Among 10 crystals of space group P3m1 that contain arsenic, one with an effective hole mass of 0.29 mₑ, within 0.01 mₑ, was sought by calculating candidates in sequence with GPAW and LDA.

The band gap of each candidate is known from earlier calculations and is listed in the following table.

```
candidate	band gap (eV)
AlGaAsP	1.076
Be2AsI	1.133
Al6SbAs5	0.481
AlGaBAs3	0.324
GaB2As2P	0.397
AlBAsN	0.510
Al3In3As5P	0.477
ScAl2InAs4	0.518
Al2InAsP2	0.659
Al4As3P	1.542
```

For crystals of space group P3m1 that contain arsenic, earlier results indicate that the effective hole mass is mostly larger where the band gap is larger. I chose the candidates accordingly.

A first calculation for Be2AsI gave 0.41 mₑ. As the result was above the target, the next candidate needed a smaller band gap. ScAl2InAs4, with 0.518 eV, gave 0.29 mₑ. That places the crystal within the tolerance, and the search among the candidates ended there.